### Adjusting the biaxial strain in the (0001) plane to set the density of VTeSe (P-6m2)

The target is a density of 6.448 g/cm³ for VTeSe (P-6m2), with a tolerance of 0.010 g/cm³. We vary the biaxial strain in the (0001) plane and calculate each setting with rev-vdW-DF2 in VASP 6.6.1. We can run the calculation at -3.6, -2.4, -1.2 and 0 %, and at no other setting.

A first run at 0 % yields 6.374 g/cm³.

The result so far is too low, and stretching a crystal usually lowers its density. On that basis the search continues with -1.2 %, which returns 6.442 g/cm³.

This is within the tolerance, so the search ends here.